# The band gap of crystals of three elements: a screening

We search 11 crystals of three elements for one whose band gap equals 2.643 eV within 0.100 eV. Each candidate in turn gets a calculation with PBE in ABINIT. A relaxation with PBEsol precedes these calculations and supplies the structures. We start from the mean atomic mass of each candidate, which the table gives:

```
candidate             mean atomic mass (u)
MgZnO2 (Cm)                           30.4
AuSbTe2 (R3m)                        143.5
MgSc2O4 (R3m)                         25.5
Ti2SnC (P6_3/mmc)                     56.6
CaBrCl (P2/m)                         51.8
Tl6I3N (Fm-3m)                       162.1
VNiSi (half-Heusler)                  45.9
Zr3TiSe8 (P-43m)                      79.4
Zn2SeS (Pmn2_1)                       60.4
Pd6Si2Ge (P-6)                        85.3
CsPbBr3 (Pnma)                       116.0
```

Earlier results for crystals of three elements guide the search. In these crystals, the band gap is mostly smaller when the mean atomic mass is higher.

For Tl6I3N, the first candidate, the calculated band gap is 0.000 eV.

The value falls short, so the search moves to a lower mean atomic mass. Zr3TiSe8, at 79.4 u, returns 0.282 eV.

This is too low, so the next candidate has a lower mean atomic mass: MgSc2O4, with 25.5 u. It gives 2.968 eV.

From a straight line through the last two results, the target corresponds to a mean atomic mass of about 32.0 u. Of the crystals left, MgZnO2 (30.4 u) fits best and returns 1.978 eV.

The search ends here without a match. The results so far, together with the rule that guides the search, place the wanted crystal at a mean atomic mass between 25.5 u and 30.4 u, but none of the untried candidates falls in that range. The closest result is that of MgSc2O4, at 2.968 eV.